At which strain along [001] under uniaxial stress does the density of TiGe2O6 (C2) reach 3.54 g/cm³, within 0.01 g/cm³? We answer this with PET-MAD-S 1.6 calculations in UPET 0.3.1. Our setup supports runs at -3, -1.5, 0, +1.5 and +3 % only.

A first run at 0 % returns 3.51 g/cm³.

The value so far is too low. Since stretching a crystal usually lowers its density, the search moves to -3 %, which gives 3.57 g/cm³.

A straight line through the last two runs reaches the target at about -1.5 %. The nearest available setting is -1.5 %, which gives 3.54 g/cm³.

This lies within the tolerance of the target, so the search ends here.